**Setting the transverse speed of sound of Al (fcc) through the pressure**

Which pressure gives Al (fcc) a transverse speed of sound of 4.2 km/s, within 0.1 km/s? Runs with PBE in VASP 6.6.1 settle the question. Calculations are available only at the following settings: 0, 2.5, 5 and 10 GPa.

The search begins at 0 GPa, with a result of 3.5 km/s.
Because the first setting lay at the limit of the range and the value came out too low, only one side is left to search. The run at 5 GPa gives 3.8 km/s.
Drawing a straight line through the last two results puts the target near 11.7 GPa. At 10 GPa, the nearest setting, the value is 4.2 km/s.
The target of 4.2 km/s is thus met within the tolerance, and the search stops here.

The complete sequence of runs is summarised below.

| pressure (GPa) | transverse speed of sound (km/s) |
|---|---|
| 0 | 3.5 |
| 5 | 3.8 |
| 10 | 4.2 |